**Finding the strain along [0001] under uniaxial stress that gives MgCdSn2O6 (R3) a chosen mean nearest-neighbour distance**

Calculations with r2SCAN in VASP are used to find the strain along [0001] under uniaxial stress at which the mean nearest-neighbour distance of MgCdSn2O6 (R3) comes to 2.0737 Å, within 0.0004 Å. Calculations can be run only at the settings 0, +1.5, +3 and +4.5 %, so the answer has to be taken from among these values.

A first run is made at 0 %. It gives 2.0684 Å.

Here the value is too low, and stretching a crystal usually moves its atoms apart. This points to +3 % as the next setting, which yields 2.0736 Å.

This is within the tolerance of the target, so the search ends after two runs.